## Setting the pressure to reach a wanted volume per atom for AlMo3 (Pm-3n)

Let us find the pressure at which AlMo3 (Pm-3n) reaches a volume per atom of 14.2 Å³, to within 0.1 Å³. We try settings one at a time, calculating each with GPAW 26.7.0 at the LDA level. Only the settings 0, 3, 6 and 12 GPa are open to us, so we work with these.

Our first try is at 0 GPa, and it comes out at 14.6 Å³. The value so far is too high. Since pressure lowers the volume per atom, the next setting should be 3 GPa. It gives 14.4 Å³. Drawing a straight line through the last two points, we expect the target near 6.0 GPa. We run the closest setting, 6 GPa, and get 14.2 Å³. This is within the tolerance, so the search ends here.